Calculations with r2SCAN in VASP 6.6.1 are used to determine the pressure at which NaCNO (R3m) attains a density of 1.97 g/cm³, to within 0.02 g/cm³. The search is confined to the settings 0, 2.5, 5, 7.5 and 10 GPa, since these are the only ones at which a run can be made.

Starting at 10 GPa, one obtains 2.41 g/cm³. It is known that pressure raises the density. With the current value too high, this fixes the side on which the search must continue, and the run with 7.5 GPa returned 2.32 g/cm³.

Drawing a straight line through the last two points, one expects the target near -2.2 GPa. The run at 0 GPa, the nearest setting to this, yields 1.96 g/cm³. With this value inside the tolerance, the search comes to an end.